The question is: what share of Sc replaced by Y brings the formation energy of Sc2InN3 (Pmmm) to −1.243 eV/atom, to within 0.005 eV/atom? The calculations use PBEsol in VASP 6.6.1. The available settings are 0, 25, 50, 75 and 100 %. Values between them cannot be run.

The first run, at 75 %, gives −1.195 eV/atom. The result is too high, and one point does not give a direction. A second run at 25 % gives −1.243 eV/atom. This result is within the tolerance, and the search ends after two runs.